Crystals of four elements screened for a given elastic constant C13

The question was which of 11 crystals of four elements would give an elastic constant C13 of 125.12 GPa, with a tolerance of 6.00 GPa. Candidates were calculated one after the other with PET-OMat-S in UPET 0.3.1. The volume per atom of each candidate was already known from earlier calculations and is listed below.

```json
[
  {"candidate": "CaY2SnS6", "structure": "P-6m2", "volume per atom (Å³)": 26.047},
  {"candidate": "LaNiPtSi2", "structure": "I4mm", "volume per atom (Å³)": 17.634},
  {"candidate": "NaLaSbI", "structure": "P4/mmm", "volume per atom (Å³)": 35.210},
  {"candidate": "SrRuNO2", "structure": "P4/mmm", "volume per atom (Å³)": 12.426},
  {"candidate": "ZnSiAsP", "structure": "R3m", "volume per atom (Å³)": 21.007},
  {"candidate": "Sc3Al3Ga2Pt", "structure": "P-62m", "volume per atom (Å³)": 17.916},
  {"candidate": "HfTiSbP", "structure": "P6_3mc", "volume per atom (Å³)": 19.451},
  {"candidate": "HfTi2C2N", "structure": "P-3m1", "volume per atom (Å³)": 10.791},
  {"candidate": "MnFeCo3Pd3", "structure": "R-3m", "volume per atom (Å³)": 13.178},
  {"candidate": "ZrTiNb2N4", "structure": "R3m", "volume per atom (Å³)": 10.966},
  {"candidate": "Ta4Co4NiRu", "structure": "P4/mmm", "volume per atom (Å³)": 14.024}
]
```

The choice of the next candidate followed earlier results for crystals of four elements, in which a larger volume per atom was mostly accompanied by a lower elastic constant C13.

The first candidate was Ta4Co4NiRu, whose elastic constant C13 came out at 176.94 GPa.

Because the last result was too high, ZnSiAsP, with a larger volume per atom of 21.007 Å³, was calculated next and gave 34.92 GPa.

A straight line through the last two results put the target at a volume per atom of about 16.572 Å³. Of the candidates left, LaNiPtSi2 came nearest, at 17.634 Å³, and it gave 97.66 GPa.

At this point the search was ended. The results gathered over three runs and the rule behind the search indicated a volume per atom between 14.024 Å³ and 17.634 Å³ for the wanted crystal, but no candidate that had not yet been tried lay there. The closest value recorded was 97.66 GPa, found for LaNiPtSi2.